### Finding a target minimum direct gap among crystals that contain cadmium

Which of 12 crystals that contain cadmium has a minimum direct gap of 4.07 eV, within 0.10 eV? To find out, the minimum direct gap is calculated for one candidate at a time with GLLB-SC in GPAW. The structures used here were not relaxed with the same method but had been relaxed beforehand with LDA. The following table gives the known mean atomic mass of each candidate.

| candidate | mean atomic mass (u) |
|---|---|
| ZnCd3S4 (Cm) | 66.36 |
| Zn5CdSe3S3 (Cm) | 64.37 |
| MgCd3O4 (P3m1) | 53.19 |
| Cd8SeS7 (P3m1) | 75.17 |
| Cd2TeSe (P3m1) | 107.85 |
| Mg3Cd4HgSe8 (Pm) | 84.68 |
| Cd6TeSe5 (R3) | 99.74 |
| Mg3Cd4HgS8 (Pm) | 61.23 |
| Zn5CdHg2S8 (Pm) | 68.56 |
| Zn2CdS3 (P3m1) | 56.56 |
| Rb4Ca3CdCl12 (Im-3m) | 50.00 |
| Mg3CdSe3S (R3m) | 56.79 |

Since earlier results for crystals that contain cadmium show that a higher mean atomic mass mostly goes with a smaller minimum direct gap, the mean atomic mass of each candidate serves as a guide in choosing which one to try.

The search begins with ZnCd3S4, which yields 2.60 eV.

That result is too low, so a crystal with a lower mean atomic mass comes next: Rb4Ca3CdCl12, whose mean atomic mass is 50.00 u. It gives 7.70 eV.

The linear estimate based on the two most recent results is a mean atomic mass of about 61.64 u. Mg3Cd4HgS8 comes closest among the remaining crystals, at 61.23 u, and gives 2.79 eV.

Drawing a straight line through the two latest results, we expect the target near a mean atomic mass of 58.30 u. The closest remaining candidate is Mg3CdSe3S (56.79 u), which yields 4.06 eV.

This crystal is therefore the one the search was looking for.